**Finding a target Young's modulus among crystals of space group P4/mmm that contain oxygen**

Among 14 crystals of space group P4/mmm that contain oxygen, I searched for the one whose Young's modulus is 289 GPa, with a tolerance of 8 GPa. I calculated the Young's modulus for each candidate in turn using PBEsol in SIESTA 5.4.2.

From earlier calculations, I already knew the formation energy of each candidate. These values are listed here:

```
candidate  formation energy (eV/atom)
Mg2ZnCdO4                       −2.02
SiGePb6O2                       −0.16
Ba2ZrHfO6                       −3.55
SrSn2PbO6                       −1.84
LiAgO                           −0.96
Li6BrClO2                       −1.99
Ba2TaAlO6                       −3.18
SnPbSO2                         −0.91
MgZnO2                          −2.21
ZrHfPb2O6                       −2.62
Ca6SiGeO2                       −1.68
CaHfSO2                         −2.82
ZnCdSn2O4                       −1.02
CrWO6                           −1.84
```

Earlier results for crystals of space group P4/mmm that contain oxygen show that those with a higher formation energy mostly have a lower Young's modulus. I used this to guide my choice.

The first candidate I calculated was SnPbSO2, and its Young's modulus came out as 145 GPa.

Because the result was too low, I looked for a lower formation energy and chose ZrHfPb2O6 at −2.62 eV/atom. I got 229 GPa.

This was too low, so I chose a crystal with a lower formation energy next: Ba2TaAlO6, whose formation energy is −3.18 eV/atom. It gave 289 GPa.

I took this crystal as the answer, having made three runs.